Among 11 crystals that contain calcium, we searched for one with a density of states near the Fermi level of 0.31 states/eV per atom to within 0.02 states/eV per atom. Each candidate was calculated in turn with PBE+D3(BJ) as implemented in Quantum ESPRESSO 7.5.

The mean nearest-neighbour distance of each candidate is known from earlier calculations and is listed below.

```json
[
  {"candidate": "Ca2CuBr2O2 (I4/mmm)", "mean nearest-neighbour distance (Å)": 2.378},
  {"candidate": "Ca2LiIn (Heusler)", "mean nearest-neighbour distance (Å)": 3.289},
  {"candidate": "CaZn5 (P6/mmm)", "mean nearest-neighbour distance (Å)": 2.656},
  {"candidate": "CaGe2Sn2 (P-3m1)", "mean nearest-neighbour distance (Å)": 2.858},
  {"candidate": "CaSi (Cmcm)", "mean nearest-neighbour distance (Å)": 2.733},
  {"candidate": "Ca2LiTl (Heusler)", "mean nearest-neighbour distance (Å)": 3.285},
  {"candidate": "CaCu5 (P6/mmm)", "mean nearest-neighbour distance (Å)": 2.537},
  {"candidate": "Ca2P (R-3m)", "mean nearest-neighbour distance (Å)": 2.807},
  {"candidate": "Ca2N (R-3m)", "mean nearest-neighbour distance (Å)": 2.408},
  {"candidate": "CaSi2Ge2 (P-3m1)", "mean nearest-neighbour distance (Å)": 2.584},
  {"candidate": "CaCuO2 (P4/mmm)", "mean nearest-neighbour distance (Å)": 2.064}
]
```

The search is guided by a trend seen in earlier results for crystals that contain calcium. In these, a larger mean nearest-neighbour distance is mostly accompanied by a higher density of states near the Fermi level.

1. We started with CaSi, which gave 0.45 states/eV per atom.
2. The value was too high. The next candidate, Ca2N, has a smaller mean nearest-neighbour distance of 2.408 Å, and it gave 0.31 states/eV per atom.

The search ended with Ca2N, which gave 0.31 states/eV per atom and met the target of 0.31 states/eV per atom.